To settle which share of Ga replaced by In yields a Debye temperature of 228 K for Ga4SbAs2P (Pm), within 2 K, a series of MACE-MPA-0 calculations was run in MACE. Because runs can only be performed at 25, 50, 75 and 100 %, the question comes down to choosing among these settings.

The first run, at 50 %, gives 242 K. That is too high, but a single run does not reveal which way to go, so a second run follows at 25 %. It gives 254 K. Fitting a straight line to the last two points puts the target near 79 %. At 75 %, the nearest setting available, the result is 227 K. The result sits close enough to the target to count as a hit, and the search finishes after three runs.